Among 9 crystals that contain tellurium, a crystal with a longitudinal speed of sound of 3.3 km/s, within 0.1 km/s, is sought. Candidates are calculated one after the other with SevenNet-l3i5 in SevenNet. For each candidate, the mean nearest-neighbour distance has been determined in earlier calculations. These values are collected in the table below.

\begin{tabular}{lrr}
\hline
candidate & structure & mean nearest-neighbour distance (Å) \\
\hline
Mg5TeSe2S2 & Imm2 & 2.54 \\
ZnCuTe2 & P3m1 & 2.59 \\
ZnCu2GeTe2Se2 & P1 & 2.48 \\
NbTeF2 & P4/mmm & 2.24 \\
AlGaIn2Te3Se & Immm & 2.87 \\
Ge5Te3SeS & Cm & 2.67 \\
ZnBe2CdTeSe3 & Pmm2 & 2.39 \\
SnPb2TeSe2 & P-3m1 & 3.11 \\
Cd4TeSe3 & P-43m & 2.72 \\
\hline
\end{tabular}

Earlier results for crystals that contain tellurium show that those with a larger mean nearest-neighbour distance mostly have a lower longitudinal speed of sound. This trend is used to guide the choice of candidates.

A first calculation was made for SnPb2TeSe2, giving 3.1 km/s.

The value is too low. The search moves to a smaller mean nearest-neighbour distance. For AlGaIn2Te3Se, with 2.87 Å, the result is 3.3 km/s.

This crystal is therefore taken to be the one sought, and the search is concluded after two runs.